Using PBE in VASP, the formation energy is calculated for one candidate after another, in order to find which of 17 crystals of space group P4_2/mnm that contain germanium reaches -0.378 eV/atom within 0.020 eV/atom. Earlier calculations provide the volume per atom for every candidate, as shown below.

```
candidate  volume per atom (Å³)
TbV4Ge2                    16.7
CoGe3                      17.4
DyFe4Ge2                   14.2
MnGa2Ge                    16.6
GeO2                        9.8
ErCo4Ge2                   13.8
PrCr4Ge2                   16.2
ScNi4Ge2                   13.5
HoFe4Ge2                   14.1
HfNi4Ge2                   13.3
YNi4Ge2                    14.2
LuCo4Ge2                   13.6
LuCr4Ge2                   15.0
PrNi4Ge2                   14.8
VCo4Ge2                    12.8
TmFe4Ge2                   14.0
YCr4Ge2                    15.4
```

Earlier results for crystals of space group P4_2/mnm that contain germanium show that those with a larger volume per atom mostly have a higher formation energy. This guides the choice of candidates. The first crystal calculated is MnGa2Ge, with a result of -0.134 eV/atom. Since the value is too high, a candidate with a smaller volume per atom is chosen, namely YCr4Ge2 (15.4 Å³). The calculation gives -0.099 eV/atom. The rule of thumb fails for YCr4Ge2, whose result moved away from the target. The volume per atom is thus not decisive on its own, and further candidates are calculated. To lower the result, the search moves to a smaller volume per atom: HoFe4Ge2, with 14.1 Å³, gives -0.298 eV/atom. The last two results, joined by a straight line, point to a volume per atom of about 13.6 Å³. The nearest candidate left is LuCo4Ge2 (13.6 Å³), which gives -0.384 eV/atom. This crystal therefore satisfies the condition, and the search ends after four runs.